Calculations with PBEsol in Quantum ESPRESSO are used to find the strain along [001] under uniaxial stress at which the band gap of LiF (rock salt) is 9.087 eV, within 0.006 eV. The available runs are restricted to -0.8, 0, +0.8 and +1.6 %, and no intermediate settings can be computed.

The search begins at 0 %, where the value is 9.141 eV. The value exceeds the target. Since one run does not indicate the direction of change, a second calculation is made at +0.8 %. It gives 9.090 eV. The target, 9.087 eV, is thus reached within the tolerance after two runs.